# Search over share of Al replaced by Zn for a given maximum atomic spin moment of Al2FeIr (Heusler)

The question is at which share of Al replaced by Zn the maximum atomic spin moment of Al2FeIr (Heusler) comes to 0.22 μB, within 0.03 μB. The runs use PBEsol in VASP. The available settings are 0, 6.25, 12.5 and 25 %. No other setting can be run.

First run at 25 %. Result: 0.87 μB. The value from the first run is too high. That run used an extreme setting, so only one direction is left. We take 12.5 % next. The result is 0.66 μB. The value moved toward the target but did not reach it. So the run at 6.25 % goes further. It gives 0.63 μB. The direction was right. The next run is at 0 %, further along. Result: 0.21 μB. This is within the tolerance. The search ends.